Among 9 crystals of three elements, we seek an elastic constant C12 of 57 GPa, allowing a deviation of 5 GPa. Calculations with SevenNet-0+D3(BJ) in SevenNet proceed one candidate at a time.

For each candidate, the mean nearest-neighbour distance is already known from previous calculations. The table collects these values.

\begin{tabular}{lrr}
\hline
candidate & structure & mean nearest-neighbour distance (Å) \\
\hline
Al2SbAs & P-4m2 & 2.516 \\
MgCdTe2 & R3m & 2.781 \\
YAlO3 & P3m1 & 1.989 \\
CsNaF2 & R-3m & 2.595 \\
LaNdO3 & P3m1 & 2.403 \\
Hf5SiN8 & F-43m & 1.989 \\
NaSbS3 & R3c & 2.500 \\
AlIn4P5 & R3m & 2.485 \\
AlInO3 & R3c & 1.938 \\
\hline
\end{tabular}

The choice of the next candidate follows a trend seen in earlier results for crystals of three elements: a larger mean nearest-neighbour distance mostly comes with a lower elastic constant C12. We begin with Hf5SiN8, which gives 159 GPa. Too high a value calls for a larger mean nearest-neighbour distance. With 2.595 Å, CsNaF2 fits, and its calculation yields 24 GPa. A linear estimate from the last two results places the target near a mean nearest-neighbour distance of 2.447 Å. We take AlIn4P5, the closest of those left at 2.485 Å, and obtain 50 GPa. Too low a value calls for a smaller mean nearest-neighbour distance. With 2.403 Å, LaNdO3 fits, and its calculation yields 125 GPa. This search does not reach its target of 57 GPa. After four runs, the results and the guiding rule confine the mean nearest-neighbour distance of the wanted crystal to values between 2.403 Å and 2.485 Å, a range that no untried candidate occupies. The value nearest to it is 50 GPa, obtained for AlIn4P5.